**Selection of a crystal by mean nearest-neighbour distance from crystals of space group Fmm2**

Which of 8 crystals of space group Fmm2 has a mean nearest-neighbour distance of 1.65 Å, within 0.01 Å? We calculated the mean nearest-neighbour distance with SevenNet-l3i5 in SevenNet, one candidate at a time.

The following table gives the known mean atomic mass of each candidate.

| candidate | mean atomic mass (u) |
|---|---|
| Si3Ge | 39.2 |
| ZnCu2GeSe2S2 | 60.9 |
| Li2In2Sn2Sb3As | 92.1 |
| ZnAg2GeSe2S2 | 72.0 |
| Ta3Co2Mo | 126.1 |
| ZrSi3O8 | 25.3 |
| K2WBr3Cl3 | 67.6 |
| ZnAu2GeSe2S2 | 94.3 |

For crystals of space group Fmm2, earlier results indicate that the mean nearest-neighbour distance is mostly larger where the mean atomic mass is higher. The search made use of this relation. We began with ZnCu2GeSe2S2, for which the mean nearest-neighbour distance is 2.34 Å. To lower the result, we selected a crystal with a lower mean atomic mass: ZrSi3O8, at 25.3 u. Its calculation yields 1.65 Å. This crystal thus satisfies the target of 1.65 Å within the tolerance and is the one sought.